**Matching a wanted effective electron mass within crystals of four elements**

Target: an effective electron mass of 0.218 mₑ, with a tolerance of 0.020 mₑ, from a pool of 10 crystals of four elements. We calculate candidates one by one with PBEsol in VASP 6.6.1.

Here is the band gap of each candidate, as found in earlier calculations.

| candidate | band gap (eV) |
|---|---|
| ZnSnAsP (P-4) | 0.313 |
| CaCdSn2P4 (I-4) | 0.758 |
| AlGaCu2O4 (P312) | 1.457 |
| Sc3Al2GaN6 (Amm2) | 1.510 |
| NbIn2SbO8 (Cm) | 1.828 |
| CsRbAu2Te2 (P2/m) | 0.960 |
| Rb2AgPO4 (P2_1/m) | 2.147 |
| SrAgSF (P4/nmm) | 1.220 |
| Mg4SiGe3N8 (P1) | 3.122 |
| Cs2Ga2Br3Cl3 (Fmm2) | 0.832 |

In earlier results for crystals of four elements, the effective electron mass was mostly larger where the band gap was larger. This tells us which candidate to try next.

We start with Rb2AgPO4: 0.459 mₑ.

Too high, which points to a smaller band gap. CsRbAu2Te2, at 0.960 eV, gives 0.368 mₑ.

Too high. We move to a smaller band gap and take ZnSnAsP, with 0.313 eV, which gives 0.027 mₑ.

A linear estimate through the last two points suggests a band gap near 0.675 eV. CaCdSn2P4, with 0.758 eV, is the nearest candidate left, and it gives 0.111 mₑ.

Too low. We move to a larger band gap and take Cs2Ga2Br3Cl3, with 0.832 eV, which gives 0.277 mₑ.

After five runs, the picture is this: the rule points to a band gap somewhere from 0.758 eV to 0.832 eV, and we have no untried candidate inside that range. The nearest result came from Cs2Ga2Br3Cl3, with 0.277 mₑ.